# Tuning the density of WMoN2 (P-3m1) by adjusting the pressure

This search looks for the pressure that brings the density of WMoN2 (P-3m1) to 13.14 g/cm³, with a tolerance of 0.03 g/cm³, using PBE calculations run in Quantum ESPRESSO. Only the settings 0, 4, 8 and 16 GPa were available for the runs.

At 0 GPa, the starting point, the result is 12.60 g/cm³. Because pressure raises the density, a result that is too low tells us which side of the range to try next. We therefore choose 4 GPa and obtain 12.74 g/cm³.

From a straight line through the latest two values, the target falls at roughly 15.4 GPa. Running the nearest setting, 16 GPa, gives 13.12 g/cm³. This lies within the tolerance, which completes the search.